This page records a search among 14 crystals of space group I-4m2 that contain nitrogen for an elastic constant C33 of 482 GPa (tolerance 20 GPa). Calculations were done one by one with SevenNet-l3i5 in SevenNet 0.13.0.

The volume per atom of each candidate is already known from earlier calculations, and I list it in the table below.

| candidate | volume per atom (Å³) |
|---|---|
| B7SbN6 | 7.316 |
| Hf2TiNbN4 | 11.079 |
| ScCu2IN2 | 14.568 |
| YSc2InN4 | 12.812 |
| Al3P2N | 16.346 |
| ZrHf2TaN4 | 11.575 |
| Zr2HfTiN4 | 11.535 |
| ZrHf2TiN4 | 11.416 |
| Zr2HfNbN4 | 11.793 |
| YSc2Ga2N5 | 14.178 |
| Ta2Mo2CN | 13.057 |
| GaCu2IN2 | 14.088 |
| Hf2NbMoN4 | 11.336 |
| Sc2Ga2SbN5 | 14.065 |

For crystals of space group I-4m2 that contain nitrogen, earlier results point to a pattern: a larger volume per atom usually comes with a lower elastic constant C33. That is what I went by here. The first candidate is YSc2InN4, and its elastic constant C33 comes out as 300 GPa. To bring the value up I chose Hf2TiNbN4, with a smaller volume per atom (11.079 Å³). It gives 486 GPa. This crystal fits the target within the tolerance, and I stopped the search after two runs.